We want to find the pressure at which CdTe (zinc blende) has a band gap of 0.40 eV, give or take 0.04 eV. To do so, we run calculations with PBE in the unnamed code. Only the following settings can be computed: -2, -1, 0, 0.3, 0.7, 1.5, 3, 5, 7.5 and 10 GPa.

The search opens at 0 GPa, with a result of 0.59 eV. That is too high, and a single run does not show which way to move, so a second run is made at -1 GPa. It gives 0.50 eV. A linear estimate from the last two runs puts the target near -2.11 GPa. The nearest setting we can use is -2 GPa, and it yields 0.39 eV. This is close enough to the target of 0.40 eV, so the search stops after three runs.